**Searching sheets that contain bismuth for a wanted ionisation energy**

We look for an ionisation energy of 5.255 eV, within 0.070 eV, among 9 sheets that contain bismuth, calculating one candidate at a time with HSE06 in VASP. The structures themselves were relaxed with PBE+D3(BJ), not with the method used for the values. Each candidate's band gap is known from earlier calculations and is shown below.

| candidate | form | band gap (eV) |
|---|---|---|
| Bi4Te5Se | single layer | 1.39 |
| Bi4Te3Se3 | single layer | 1.44 |
| Bi2Te2Se | 3 layers | 0.67 |
| Bi4BrCl3O4 | 2 layers | 3.47 |
| Bi2Te3 | turned 180°, Te over Bi | 0.97 |
| BiSbI6 | 2 layers | 2.84 |
| Bi3SbTe3Se3 | single layer | 0.92 |
| MnBi2Te4 | 2 layers | 0.98 |
| Al2Cu2Bi2S3Cl8 | 2 layers | 2.26 |

Earlier results for sheets that contain bismuth show that those with a larger band gap mostly have a higher ionisation energy. We use this to guide the choice. We start with Bi4BrCl3O4. Its ionisation energy comes out as 8.057 eV. That is too high, so the next crystal should have a smaller band gap: Bi3SbTe3Se3, with 0.92 eV. It gives 5.551 eV. The result is above the target, so we move to a smaller band gap. The crystal Bi2Te2Se, at 0.67 eV, gives 5.221 eV. Bi2Te2Se meets the target with 5.221 eV, after three runs.